We search 10 crystals that contain bismuth for one with a density of states near the Fermi level of 0.184 states/eV per atom. A deviation of up to 0.030 states/eV per atom is accepted. Each candidate is calculated in turn with vdW-DF-cx in Quantum ESPRESSO. The structures used here were not relaxed with the same method. Their relaxation had been done with PBE+D3(BJ).

The mean atomic mass of all candidates is already available. It is listed below.

```
candidate            mean atomic mass (u)
InBiNF (P3m1)                       89.20
BiI (zinc blende)                  167.94
BiSbI4Cl4 (Pmmm)                    98.01
BiSe2 (P6_3/mmc)                   122.31
NbBiC2 (P6_3mc)                     81.48
InBi (P4/nmm)                      161.90
AlPd3Bi2Br2 (I-4m2)                115.50
AlPd3Bi2I2 (I-4m2)                 127.25
BiI (P6_3/mmc)                     167.94
AuBiNF (P3m1)                      109.74
```

Earlier results for crystals that contain bismuth show a pattern. Those with a higher mean atomic mass mostly have a higher density of states near the Fermi level. This guides our choice among them.

The first crystal tried is AuBiNF. The result is 0.430 states/eV per atom. This is above the target. A lower mean atomic mass should help. InBiNF has a mean atomic mass of 89.20 u, and its result is 0.178 states/eV per atom. This crystal meets the target within the tolerance. No further candidates are needed.